### Matching a wanted net spin moment per atom among crystals that contain ruthenium

Can one of 12 crystals that contain ruthenium reach a net spin moment per atom of 0.387 μB? A match within 0.030 μB counts. We test candidates one after another with vdW-DF-C09, run in SIESTA. The structures themselves were not relaxed here. That was done before, with PBEsol. The density of states near the Fermi level of every candidate is already known from earlier calculations. Here they are.

| candidate | structure | DOS within 0.2 eV of the Fermi level (states/eV per atom) |
|---|---|---|
| FeRuSb2O6 | R3 | 0.617 |
| AlRuBi2O6 | R-3 | 0.445 |
| SrRuO3 | I4/mcm | 0.592 |
| Ni2Cu2Ru | I4/mmm | 1.331 |
| Sr2RuSnO6 | I4/m | 0.486 |
| FeRuBi2O6 | R3 | 0.632 |
| VRuBi2O6 | P4/mmm | 0.620 |
| AlRu3 | Fm-3m | 0.988 |
| FeRuAs2O6 | R3m | 0.634 |
| GaRu3 | Fm-3m | 0.913 |
| Co7Ru | P4/mmm | 1.461 |
| Co4Ru | C2/m | 1.517 |

Earlier results give a useful hint, at least for crystals that contain ruthenium. The densities of states near the Fermi level and net spin moments per atom mostly move together. So a candidate with a higher density of states near the Fermi level likely has a larger net spin moment per atom.

First up is Sr2RuSnO6, with a net spin moment per atom of 0.197 μB. The result is below the target. We turn to a crystal with a higher density of states near the Fermi level: FeRuAs2O6, at 0.634 states/eV per atom. Its result is 0.530 μB. Draw a straight line through the last two points. It reaches the target at a density of states near the Fermi level of roughly 0.570 states/eV per atom. SrRuO3, at 0.592 states/eV per atom, is the closest match left. It gives 0.301 μB. That is too low. So the next crystal should have a higher density of states near the Fermi level. We pick FeRuBi2O6, with 0.632 states/eV per atom. It gives 0.388 μB. So the search has found its crystal. It took four runs.